### H5C9SClO (P-1): setting the lattice parameter b by adjusting the pressure

The aim was a lattice parameter b of 8.5892 Å for H5C9SClO (P-1), within 0.0100 Å, by adjusting the pressure. All runs were r2SCAN+D3(BJ) calculations in the unnamed plane-wave code. Bear in mind that the only settings available for runs are 0, 0.5, 1 and 2 GPa.

I started at 2 GPa, which gave 8.4974 Å. So far the value had come out too low. As pressure usually shortens the lattice parameters, the sensible next step was 1 GPa, and that run gave 8.5911 Å. That falls within the tolerance, so no further runs were needed.